The task is set for CdSe (zinc blende). At which pressure does its minimum direct gap come to 0.77 eV, within 0.01 eV? Calculations with PBEsol+D3(BJ) in SIESTA are used to answer this. Runs are possible only at 0, 2, 4, 6 and 8 GPa.

A first run at 0 GPa gives 0.69 eV. Too low a value was returned by the first run. That run had been made at an extreme setting. For this reason the remaining candidates all lie on one side, and 2 GPa is taken next. The result is 0.78 eV. The result is close enough to 0.77 eV, and the search is complete.